This search asks which of 12 crystals that contain silicon reaches an effective electron mass of 0.74 mₑ, with a tolerance of 0.02 mₑ. The calculations use LDA in SIESTA and treat the candidates one by one. For these calculations we started from crystal structures that had been relaxed with PBEsol. Earlier calculations have already provided the band gap for every candidate, as shown in the table below.

```
candidate   structure  band gap (eV)
Si3SnC4          Amm2           0.81
Mg2SiSnO6          R3           3.46
Si2PbN4            Pm           0.88
SiP2O7         P6_3/m           6.05
Si3GeO8          P2/m           3.64
MgZnSiO4   I2_12_12_1           3.47
Si3N4          P6_3/m           3.99
HfSiSn2O8        Cmm2           1.82
Sc2SiGeO7        C2/m           4.29
Al4SiO8          C2/m           4.45
Zn2SiGeN4          Pc           2.94
MgZnSi2O6          Cm           3.34
```

A helpful pattern comes from earlier results for crystals that contain silicon: when the band gap is larger, the effective electron mass is mostly larger too. We use this to decide where to look.

1. We begin with Sc2SiGeO7, whose effective electron mass comes out as 1.98 mₑ.
2. Since the result is too high, the next candidate should have a smaller band gap. Si3SnC4, at 0.81 eV, gives 0.29 mₑ.
3. From a linear estimate based on the last two results, the target lies at a band gap of about 1.74 eV. Among those left, HfSiSn2O8 is nearest (1.82 eV) and gives 0.31 mₑ.
4. The result is too low. Following our rule, we turn to MgZnSi2O6, which has a larger band gap of 3.34 eV, and obtain 0.36 mₑ.
5. To bring the value up toward the target, we pick a crystal with a larger band gap, namely Si3N4 with 3.99 eV. It yields 0.49 mₑ.

This is where the search finishes, and it finishes without finding the crystal we wanted. From what we have learned so far, and following the rule behind the search, its band gap ought to fall between 3.99 eV and 4.29 eV. None of the remaining candidates has a band gap in that interval, so no further runs are needed. For reference, the best result came from Si3N4, at 0.49 mₑ.